Target mean nearest-neighbour distance in crystals that contain zinc: candidate search

Which of 12 crystals that contain zinc has a mean nearest-neighbour distance of 2.6742 Å, within 0.0300 Å? The mean nearest-neighbour distance is calculated with vdW-DF-cx in SIESTA 5.4.2 for one candidate at a time. The table lists the mean atomic mass of each candidate, known beforehand.

```
candidate           mean atomic mass (u)
MgZnO2 (Fmm2)                       30.4
Zn2CdS3 (P3m1)                      56.6
CaLi4ZnSn2 (R-3m)                   46.3
ZnSnSeS (R3m)                       73.8
ZnTe (zinc blende)                  96.5
ZnSnO2 (P4mm)                       54.0
Mg3Zn2CdSe6 (P3m1)                  65.8
ZnS (R3m)                           48.7
ZnCd2SeS2 (Imm2)                    72.2
ZnBe3Te2S2 (R3m)                    51.5
Zn6Mo (Fm-3m)                       69.7
ZnGeO3 (Amm2)                       37.2
```

The choice relies on earlier results for crystals that contain zinc: where the mean atomic mass is higher, the mean nearest-neighbour distance is mostly larger. ZnSnO2 is calculated first: 2.0794 Å. That is too low. Next comes a crystal with a higher mean atomic mass: ZnTe, at 96.5 u. It gives 2.6674 Å. This is the crystal that was sought. The search ends.